## Worked exercise: searching crystals with the cubic perovskite structure that contain bromine for a given band gap

We are given 8 crystals with the cubic perovskite structure that contain bromine. We look for one whose band gap equals 3.77 eV to within 0.10 eV. Each candidate is calculated separately with r2SCAN in VASP 6.6.1. For each candidate, the volume per atom is known from earlier work. We list them here.

```json
[
  {"candidate": "NaMgBr3", "volume per atom (Å³)": 29.3},
  {"candidate": "RbSrBr3", "volume per atom (Å³)": 42.0},
  {"candidate": "SrTlBr3", "volume per atom (Å³)": 41.1},
  {"candidate": "ZnTlBr3", "volume per atom (Å³)": 28.1},
  {"candidate": "CsSnBr3", "volume per atom (Å³)": 39.9},
  {"candidate": "NaCaBr3", "volume per atom (Å³)": 35.9},
  {"candidate": "RbZnBr3", "volume per atom (Å³)": 28.9},
  {"candidate": "NaSrBr3", "volume per atom (Å³)": 41.7}
]
```

For crystals with the cubic perovskite structure that contain bromine, earlier results link the volume per atom to the band gap. A larger volume per atom mostly comes with a larger band gap. The search follows this trend.

The first candidate is SrTlBr3. Its band gap comes out as 3.61 eV.

Too low. Next comes NaSrBr3, with a larger volume per atom of 41.7 Å³. It yields 3.71 eV.

The value matches the target within the tolerance. This crystal is the one sought, found after two runs.